For GeO2 (rutile), which share of Ge replaced by Se brings the maximum gap near the Fermi level to 1.860 eV, within 0.020 eV? Each trial is an LDA calculation in CP2K. The available settings are 0, 6.25, 12.5 and 25 %. There are no runs at any other setting.

At 25 %, the result is 1.567 eV. Too low at an extreme setting means the search can only move one way. The next run uses 6.25 % and returns 1.946 eV.

A linear estimate from the last two runs gives about 10.5 %. The closest available setting is 12.5 %, and it gives 1.854 eV. This lies within the tolerance of the target, and the search is done.